# Mg6ZnS7 (R-3m): setting the uniaxial stress by strain along [0001] under uniaxial stress

Using VASP with PBE, we look for the strain along [0001] under uniaxial stress at which the uniaxial stress of Mg6ZnS7 (R-3m) comes to 1.00 GPa, to within 0.20 GPa. Runs are possible only at -1.5, -0.75, +0.75 and +1.5 %.

With -1.5 % as the starting point, the value is -1.97 GPa. So far the result is too low. Because more stretching needs more tensile stress, the search turns to -0.75 %. The run there gives -0.99 GPa.

Following a straight line through the last two runs leads to about +0.77 %. At +0.75 %, nearest to that, the result is 0.98 GPa. The target of 1.00 GPa is met within the tolerance, and the search is complete after three runs.